# Finding the strain along [010] under uniaxial stress that gives BN (Fmm2) the wanted density

Our question is this: which strain along [010] under uniaxial stress brings the density of BN (Fmm2) to 2.316 g/cm³, to within 0.005 g/cm³? To find out, we run calculations with rev-vdW-DF2 in VASP. For this question, the runs are limited to -2, -1, 0, +1 and +2 %. Other settings cannot be computed here.

At -1 %, the first calculation gives 2.326 g/cm³. Our result is too high, so we need to move the setting. We know that stretching a crystal usually lowers its density. That points us to 0 %, which gives 2.303 g/cm³. The settings -1 % and 0 % are neighbours, and the target of 2.316 g/cm³ lies between their results, but neither result is within the tolerance. The closest is -1 %, with 2.326 g/cm³. A straight line between the two results reaches the target at about -0.6 %.